Finding the biaxial strain in the (001) plane at which NbW2Mo (P2/m) has a desired volume per atom

Using GPAW with PBEsol, we searched for the biaxial strain in the (001) plane that brought the volume per atom of NbW2Mo (P2/m) to 15.77 Å³, within a tolerance of 0.03 Å³. Only the settings -1, 0, +1 and +2 % were available for the calculations.

The first run, at 0 %, gave 15.95 Å³.
The next step followed from the fact that stretching a crystal usually gives it more volume. Given that the value so far was too high, -1 % was evaluated and produced 15.78 Å³.
The target of 15.77 Å³ was thus met within the tolerance, and no further runs were made.